Target: a Fermi velocity of 4.054 ×10⁵ m/s for TiCu (P4/nmm), within 0.020 ×10⁵ m/s, reached by adjusting the pressure. Method: PBEsol, in VASP. The possible settings for a run are limited to 0, 5, 10, 15 and 20 GPa, so the answer has to be found among these values.

Run 1 is made at 0 GPa. It gives 3.828 ×10⁵ m/s. At the outer end of the range, the first run fell short of the target. This leaves one direction open, and the protocol continues with 10 GPa. The value obtained there is 4.062 ×10⁵ m/s. With this the target of 4.054 ×10⁵ m/s is met within the tolerance, and the search is complete.